The question is which of 11 crystals of space group R-3 reaches a minimum direct gap of 1.493 eV, within 0.200 eV. Each candidate is calculated in turn, with mBJ in VASP. Before these calculations, the structures had been relaxed with r2SCAN.

Each candidate's mean atomic mass is already available:

\begin{tabular}{lr}
\hline
candidate & mean atomic mass (u) \\
\hline
CaZnC2O6 & 22.5 \\
Mg6WTeO12 & 32.5 \\
ScInO3 & 41.6 \\
LaSn2BiO6 & 68.1 \\
MnGeO3 & 35.1 \\
ScCu3Se3 & 67.5 \\
TiMnO3 & 30.2 \\
TiZnO3 & 32.2 \\
MgTiO3 & 24.0 \\
C & 12.0 \\
La2TiSnO6 & 54.0 \\
\hline
\end{tabular}

Earlier results for crystals of space group R-3 show a trend. Those with a higher mean atomic mass mostly have a smaller minimum direct gap. This guides the choice of candidates.

Run 1 is for TiMnO3. It gives 2.218 eV.

The last result is too high, so the search moves to a higher mean atomic mass. MnGeO3 (35.1 u) gives 3.198 eV.

MnGeO3 moved the value away from the target, against the rule of thumb. The mean atomic mass alone does not decide the result. The search continues. Since the result is too high, the next candidate has a higher mean atomic mass: La2TiSnO6, at 54.0 u, giving 1.516 eV.

It matches 1.493 eV within the tolerance. The search ends with this crystal.